# Target longitudinal speed of sound within crystals that contain lead

Among 11 crystals that contain lead, the search looks for a longitudinal speed of sound of 3.39 km/s, within 0.10 km/s. Each candidate is calculated in turn with PET-OMat-S in UPET. Known mean atomic masses of the candidates:

```
candidate   structure  mean atomic mass (u)
Li18Si3Pb5       P3m1                    48
CdPb2S3          Immm                   104
Pb7TeSe6         C2/m                   147
Pb4Se3S5           Cm                   102
CdPb2Te2Se     I4/mmm                   143
HfFe2PbO6          R3                    59
K2PbBi3          R-3m                   152
MgPbSeS        P4/mmm                    86
Si6PbC7         I-4m2                    33
SiGe3Pb2         P3m1                   110
Ba3SrPb4           Cm                   166
```

Guide for crystals that contain lead, from earlier results: a higher mean atomic mass mostly comes with a lower longitudinal speed of sound. First: CdPb2Te2Se, with a longitudinal speed of sound of 2.85 km/s. The result falls short, so the search moves to a lower mean atomic mass: SiGe3Pb2 (110 u) yields 3.44 km/s. This is the crystal the search was for, and no further candidate is checked.